Which of 10 crystals that contain magnesium has an effective electron mass of 0.19 mₑ, within 0.01 mₑ? The effective electron mass is calculated with LDA in SIESTA 5.4.2, one candidate at a time.

From earlier calculations, the candidates have the following minimum direct gaps:

| candidate | minimum direct gap (eV) |
|---|---|
| MgSi2O4 (Imma) | 1.9 |
| Na2MgZnAs2 (P-4m2) | 0.6 |
| MgO (rock salt) | 4.8 |
| Mg3Zn2Hg3Se8 (Cmm2) | 0.7 |
| Mg4CdO5 (Immm) | 3.0 |
| MgBeO2 (P3m1) | 4.7 |
| Mg2GeO4 (spinel) | 3.2 |
| MgZnSi2O6 (R3) | 5.1 |
| Mg3Te2Se (P3m1) | 1.9 |
| Mg2CdO3 (C2/m) | 2.5 |

Within crystals that contain magnesium, earlier results indicate that the effective electron mass is mostly larger where the minimum direct gap is larger. This guides which candidate comes next.

Candidate one is Mg4CdO5, at 0.33 mₑ. A smaller minimum direct gap should lower the result, so Mg3Te2Se (1.9 eV) follows and gives 0.19 mₑ. This crystal fits the target, and no further candidates are needed.